Which of 13 crystals of space group I-4m2 that contain arsenic has a maximum zone-centre phonon frequency without LO shift of 244 cm⁻¹ within 10 cm⁻¹? To answer this, the maximum zone-centre phonon frequency without LO shift was calculated candidate by candidate using PET-MAD-S 1.6 in UPET.

Each candidate is listed below with its mean atomic mass, which was available before the search.

```
candidate	mean atomic mass (u)
Al2Ga2B3As7	54
Al5Sb3As2	65
Al2GaSbAs2	66
Al3Ga2As5	60
AlIn2As2P	73
AlGa4As5	68
Ga3Sb2As	88
MgCuAsCl	50
AlGa2BiAs2	88
GaIn2As2P	80
Al2BAs2P	41
RbZn2AsS	65
Al2GaAsN2	38
```

The choice of candidates relied on earlier results for crystals of space group I-4m2 that contain arsenic, in which the maximum zone-centre phonon frequency without LO shift is mostly lower where the mean atomic mass is higher.

The search starts with RbZn2AsS, which gives 352 cm⁻¹. Since the value exceeds the target, GaIn2As2P was taken next because of its higher mean atomic mass of 80 u. The result is 310 cm⁻¹. The value lies above the target. Ga3Sb2As, whose mean atomic mass is higher at 88 u, was calculated next and gives 244 cm⁻¹. This crystal meets the criterion, and the search stops here.